For MoB2 (P6/mmm), which pressure gives a Young's modulus of 495.45 GPa? Within 4.00 GPa is close enough. Calculations with PBEsol in VASP will tell. Calculations can be run at 0, 5, 10, 15 and 20 GPa, and at no other setting.

We start at 0 GPa. The result is 432.38 GPa. Starting at an extreme setting gave a value that was too low. Only one direction is now open. The next run uses 5 GPa and returns 452.86 GPa.

Fit a straight line to the last two points. It meets the target at about 15.4 GPa. So the next run is at 15 GPa, the nearest setting, and gives 493.07 GPa. This is within the tolerance, so the search ends.